Calculations with PBE in ABINIT are used to determine the biaxial strain in its plane at which the minimum direct gap of Sn2CO2 (single layer) equals 0.93 eV, within a tolerance of 0.01 eV. The geometries entering these calculations come from an earlier relaxation with PBEsol. The setup permits calculations at 0, +1.5, +3 and +6 %, and no other values can be chosen.

At 0 %, the calculation yields 1.02 eV. An initial value above the target, obtained at the limit of the range, left settings on only one side to try. Next was +1.5 %: 0.98 eV. A straight line through the last two runs reaches the target at about +3.4 %. The nearest available setting is +3 %, which gives 0.93 eV. With this value the target of 0.93 eV is met within the tolerance, and the search is finished.

For reference, the following table summarises every run in the sequence in which it was performed.

\begin{tabular}{lr}
\hline
strain (\%) & minimum direct gap (eV) \\
\hline
0 & 1.02 \\
1.5 & 0.98 \\
3 & 0.93 \\
\hline
\end{tabular}